The task is to find, among 16 crystals of two elements, one whose volume per atom equals 11.89 Å³ to within 0.80 Å³. Candidates are calculated one after another with PBE+D4, using the unnamed code. The candidates are listed below together with their mean atomic mass, which is known beforehand.

| candidate | structure | mean atomic mass (u) |
|---|---|---|
| BaF2 | fluorite | 58 |
| WSe2 | P6_3/mmc | 114 |
| CO2 | I-42d | 15 |
| CaF2 | Pmc2_1 | 26 |
| MoS2 | P6_3/mmc | 53 |
| NiGe | Pnma | 66 |
| BAs | zinc blende | 43 |
| AgO | CsCl type | 62 |
| TaN | rock salt | 97 |
| CsI | CsCl type | 130 |
| BN | zinc blende | 12 |
| LaB6 | Pm-3m | 29 |
| BP | zinc blende | 21 |
| Cu3N | ReO3 type | 51 |
| PtSn2 | fluorite | 144 |
| YTe | WC type | 108 |

In crystals of two elements, as earlier calculations show, a higher mean atomic mass mostly coincides with a larger volume per atom. The search takes this tendency as its guide. For WSe2, the first crystal examined, the result is 20.26 Å³. Since the value is too high, the next candidate should have a lower mean atomic mass. NiGe, with 66 u, gives 13.36 Å³. The target should lie near a mean atomic mass of 56 u, by a straight line through the last two results. BaF2 has 58 u, the nearest value left. The calculation gives 19.97 Å³. Here the rule of thumb fails: BaF2 moves the result away from the target, showing that the mean atomic mass does not tell the whole story. The search carries on. Since the value is too high, the next candidate should have a lower mean atomic mass. BP, with 21 u, gives 11.42 Å³. This crystal fulfils the requirement, and no further candidates need to be examined.